**Target elastic constant C11: a search among crystals that contain lithium**

This workflow searches 8 crystals that contain lithium for an elastic constant C11 of 228 GPa, accepting results within 10 GPa. Each candidate is calculated in turn with PBEsol in the unnamed code.

The volume per atom of each candidate is known from earlier calculations and is listed below.

| candidate | volume per atom (Å³) |
|---|---|
| LiAgB2Te4 (I-4) | 23.071 |
| LiCo2Si (Heusler) | 9.847 |
| Li2WSnO6 (P4/m) | 11.239 |
| LiMg4B3N6 (Im-3m) | 10.347 |
| LiPt8 (I4/mmm) | 14.576 |
| Li5HfAs2N (P4/mmm) | 14.635 |
| SrLiP (P-62m) | 21.707 |
| CaLiP (P-62m) | 18.828 |

Earlier results for crystals that contain lithium show that those with a larger volume per atom mostly have a lower elastic constant C11, and this guides the choice of the next candidate.

1. The calculation for LiAgB2Te4, the first candidate, yields an elastic constant C11 of 84 GPa.
2. As the value falls short of the target, a crystal with a smaller volume per atom is chosen next. This is Li5HfAs2N, at 14.635 Å³, and the result is 135 GPa.
3. The result lies below the target. We therefore move to a smaller volume per atom and try LiMg4B3N6 (10.347 Å³), which gives 235 GPa.

As this falls within the tolerance, the search ends with this crystal after three runs.